The question was which of 8 crystals of space group P4/mmm that contain carbon has an elastic constant C44 of 202.6 GPa, within 7.0 GPa. The elastic constant C44 had to be calculated with MACE-MPA-0 in MACE for one candidate at a time. For each candidate, the formation energy has been calculated previously and is given in the following table.

| candidate | formation energy (eV/atom) |
|---|---|
| Hf2TaNbC4 | -0.84 |
| FeRe2SnC | 0.29 |
| NbVSiC | -0.05 |
| TiCdCo6C2 | -0.08 |
| In2CO | -0.02 |
| ZrAlSiC | 0.17 |
| HfTaSiC | -0.24 |
| HfTaC2 | -0.87 |

To choose the next candidate, I relied on earlier results for crystals of space group P4/mmm that contain carbon: those with a higher formation energy mostly show a lower elastic constant C44. I began with TiCdCo6C2, whose elastic constant C44 came out as 67.8 GPa. As the value was too low, I moved to HfTaC2, whose formation energy of -0.87 eV/atom is lower. It gave 211.6 GPa. From a linear estimate through the last two results, a formation energy of about -0.82 eV/atom would be needed. The nearest candidate left was Hf2TaNbC4, at -0.84 eV/atom, giving 188.7 GPa. I regret that the search ended without finding a crystal that meets the requirement. By the rule that guided it and by the results obtained, the formation energy of the wanted crystal should fall between -0.87 eV/atom and -0.84 eV/atom. No untried candidate lies in that interval. Of all the crystals computed, HfTaC2 came closest, with 211.6 GPa.